Finding a target band gap within crystals that contain tellurium

One candidate at a time, PBE+D3(BJ) calculations in GPAW give the band gap of 12 crystals that contain tellurium until one reaches 1.44 eV, within 0.06 eV. All crystals were relaxed with r2SCAN first. Known in advance, the mean atomic mass of each candidate is listed below:

| candidate | structure | mean atomic mass (u) |
|---|---|---|
| Cd2TeSe | P-3m1 | 107.8 |
| GeTe2O6 | P2_1/c | 47.1 |
| HgTe | rock salt | 164.1 |
| Bi2TeO2 | I4/mmm | 115.5 |
| Mg3Zn3Cd2Te8 | Cmm2 | 94.7 |
| HgTe | P3_121 | 164.1 |
| AlInAg2Te4 | I-4 | 108.5 |
| Cd4TeSe2S | Cm | 95.9 |
| MgCdHgTe3 | C222 | 120.0 |
| Cd2TeSe | R3m | 107.8 |
| HgTe | P6_3/mmc | 164.1 |
| Sn2TeS3 | C2 | 76.9 |

For crystals that contain tellurium, a higher mean atomic mass has mostly come with a smaller band gap in earlier results, and the choice uses this.

Cd4TeSe2S comes first, with a band gap of 0.34 eV. Below target, so GeTe2O6 is chosen for its lower mean atomic mass of 47.1 u. It yields 3.98 eV. A straight line through the last two results puts the target at a mean atomic mass of about 81.2 u. Closest among those left is Sn2TeS3 (76.9 u), which gives 1.50 eV. That matches 1.44 eV within the tolerance, so this is the crystal.